**Sifting through films that contain tungsten for a given density of states near the Fermi level**

Among 10 films that contain tungsten, the aim is one with a density of states near the Fermi level of 0.97 states/eV per atom, give or take 0.02 states/eV per atom. The density of states near the Fermi level is calculated with PBEsol in VASP for one candidate after another.

Earlier calculations already give the mean nearest-neighbour distance of each candidate, as the table shows.

\begin{tabular}{lrrr}
\hline
candidate & crystal structure & film & mean nearest-neighbour distance (Å) \\
\hline
TaWC(11-20) & P3m1 & 4.6 Å & 2.07 \\
VWSi3Ge(010) & Amm2 & 4.5 Å & 2.49 \\
Ta2WMo(010) & Immm & 4.6 Å & 2.65 \\
NbW(010) & Cmmm & 11.3 Å & 2.73 \\
ZrWC(11-20) & P3m1 & 6.2 Å & 2.09 \\
NbWMo(11-20) & P3m1 & 6.7 Å & 2.68 \\
FeW3(110) & Fm-3m & 8.7 Å & 2.59 \\
W2MoSi6(100) & C2/m & 15.6 Å & 2.56 \\
TiWO4(010) & Cmmm & 13.7 Å & 1.95 \\
TaWN2(11-20) & P3m1 & 9.1 Å & 2.00 \\
\hline
\end{tabular}

Among films that contain tungsten, a larger mean nearest-neighbour distance has mostly gone together with a higher density of states near the Fermi level in earlier results, and that pattern guides the search.

First up is ZrWC(11-20), with a result of 0.64 states/eV per atom. To bring the value up, a crystal with a larger mean nearest-neighbour distance is chosen: VWSi3Ge(010), at 2.49 Å. It gives 0.97 states/eV per atom. This crystal fits, and the search ends here.